# Matching a set ionisation energy among films with (11-20) faces

This search goes through 11 films with (11-20) faces, one at a time, until one shows an ionisation energy of 7.7 eV within 0.1 eV. Method: HSE06@PBE in GPAW. Before these runs, all structures were relaxed using r2SCAN. Band gap of each candidate, from earlier calculations:

| candidate | crystal structure | film | band gap (eV) |
|---|---|---|---|
| LiBC(11-20) | P6_3/mmc | 4.1 Å | 0.91 |
| ZnCdSe2(11-20) | P3m1 | 6.2 Å | 2.78 |
| MgCdSeS(11-20) | P3m1 | 8.3 Å | 3.22 |
| CdZnS2(11-20) | R3m | 9.9 Å | 2.87 |
| GeSnTeSe(11-20) | R3m | 6.3 Å | 0.97 |
| CdPbTeS(11-20) | R3m | 4.2 Å | 2.38 |
| AlGaBAs3(11-20) | P3m1 | 7.7 Å | 1.44 |
| Cs2PtC2(11-20) | P-3m1 | 5.8 Å | 1.23 |
| CdS(11-20) | wurtzite | 6.2 Å | 2.91 |
| AlInO3(11-20) | R3m | 11.4 Å | 3.25 |
| SnPbTeSe(11-20) | R3m | 8.8 Å | 1.30 |

For films with (11-20) faces, earlier calculations found a higher ionisation energy mostly where the band gap is larger. The next candidate is picked on that basis.

1. Starting with CdPbTeS(11-20): 5.6 eV.
2. To raise the result, the next crystal has a larger band gap: MgCdSeS(11-20), at 3.22 eV. Its calculation gives 6.9 eV.
3. Since the value is too low, AlInO3(11-20) is tried next for its larger band gap of 3.25 eV. It gives 7.7 eV.

The search ends here, with this crystal as the answer.